**Searching crystals that contain tungsten for a target mean nearest-neighbour distance**

The target is a mean nearest-neighbour distance of 2.172 Å, with a tolerance of 0.030 Å. There are 11 crystals that contain tungsten to choose from. Each mean nearest-neighbour distance comes from a PBE calculation in SIESTA.

The table below gives the known mean atomic mass of every candidate.

| candidate | structure | mean atomic mass (u) |
|---|---|---|
| TiV2WO10 | Pmn2_1 | 35.26 |
| SrCaW2S6 | P4/mmm | 68.77 |
| WSO | Cmmm | 77.30 |
| Sr2MgWO6 | Fm-3m | 47.94 |
| FeW | Cmmm | 119.84 |
| HfW2N3 | P-3m1 | 98.03 |
| Nb2WMoO8 | Cmm2 | 49.47 |
| MgCuW2O8 | P2 | 48.63 |
| LiNbWO6 | R3 | 42.19 |
| WMoO4 | P-42_1m | 57.30 |
| AgPtW2 | Pmm2 | 167.66 |

For crystals that contain tungsten, earlier data link mean atomic mass and mean nearest-neighbour distance. A higher mean atomic mass mostly comes with a larger mean nearest-neighbour distance. The search follows this link.

Candidate one is TiV2WO10. Its calculated mean nearest-neighbour distance is 1.753 Å. The value is too low. The next crystal, WSO, has a higher mean atomic mass of 77.30 u. The result is 2.141 Å. This lies below the target. Next is HfW2N3, whose mean atomic mass is higher, at 98.03 u. Its result is 2.191 Å. This crystal is the one that was searched for.